Task: among 12 crystals with the Heusler structure that contain tin, locate one whose maximum zone-centre phonon frequency without LO shift lies within 10.00 cm⁻¹ of 114.20 cm⁻¹. Each candidate gets its own PBEsol calculation in VASP.

The mean nearest-neighbour distances of the candidates come from earlier calculations and are listed below.

```
candidate	mean nearest-neighbour distance (Å)
ScPd2Sn	2.8127
Ac2ZnSn	3.4202
HfAu2Sn	2.9259
NiAg2Sn	2.7671
LiPd2Sn	2.7078
Ag2AuSn	2.8824
LiGa2Sn	2.9616
LiCo2Sn	2.5345
MgNi2Sn	2.6387
YCu2Sn	2.8306
Ag2PdSn	2.8233
YPt2Sn	2.9133
```

For crystals with the Heusler structure that contain tin, earlier results link a larger mean nearest-neighbour distance to a lower maximum zone-centre phonon frequency without LO shift in most cases. That guides which candidate comes next.

1. We start with LiGa2Sn and get 199.31 cm⁻¹.
2. Since the value is too high, we try Ac2ZnSn, which has a larger mean nearest-neighbour distance (3.4202 Å). Result: 115.25 cm⁻¹.

This is the crystal we want, and the search ends.